Finding the biaxial strain in the (0001) plane that gives Ta3WMo3 (R3m) the wanted density

For Ta3WMo3 (R3m), the density should come to 14.458 g/cm³, within 0.010 g/cm³, and the task is to find the biaxial strain in the (0001) plane that does this. Calculations are made with PET-OMat-S in UPET 0.3.1. For reference, the settings that can be run are -2.25, -1.5, -0.75 and 0 %. Values in between cannot be computed directly.

At 0 % the result is 14.366 g/cm³. The value so far is too low. Since stretching a crystal usually lowers its density, the next run moves to −1.5 %, which gives 14.546 g/cm³. A linear estimate from the last two points puts the target near −0.77 %. I run at −0.75 %, the closest setting, and get 14.457 g/cm³. This lies within the tolerance of the target, so the search ends here.

For reference, here are all of these runs in the order they were carried out.

```
strain (%)  density (g/cm³)
0                    14.366
−1.5                 14.546
−0.75                14.457
```